Locating the biaxial strain in the (0001) plane at which Cs2O (R-3m) reaches a target volume per atom

The target is a volume per atom of 34.20 Å³ for Cs2O (R-3m), with a tolerance of 0.09 Å³. We vary the biaxial strain in the (0001) plane and calculate each setting with PBEsol in Quantum ESPRESSO. Keep in mind that calculations can be run only at -1.5, 0, +1.5 and +3 %, so the answer has to be one of these settings.

We start at 0 % and obtain 33.44 Å³. The result so far is too low, and stretching a crystal usually gives it more volume. On that basis the search continues with +3 %, which returns 34.44 Å³.

The target is now bracketed by 0 % and +3 %. A run at +1.5 %, in between, gives 33.99 Å³. This search finds no suitable setting. The results for +1.5 % and +3 % lie on opposite sides of 34.20 Å³, and neither is within the tolerance. The nearer is +1.5 %, at 33.99 Å³. If the result changes linearly between them, the target corresponds to about +2.2 %.